Calculations with PBE in SIESTA 5.4.2 are carried out at several values of the biaxial strain in the (100) plane until the mean nearest-neighbour distance of SiGe (Pmma) lies within 0.0030 Å of 2.3923 Å. Only the settings -2.4, -1.2, 0, +1.2 and +2.4 % may be used for the runs.

The initial run is made at +1.2 % and gives 2.4333 Å. The search has so far produced a value that is too high. Because stretching a crystal usually moves its atoms apart, it proceeds to −1.2 %, where the result is 2.4042 Å.

Linear estimation from the last two runs suggests −2.2 %. Taking the nearest available setting, −2.4 %, one obtains 2.3906 Å. This falls within the tolerance of the target, so the search ends.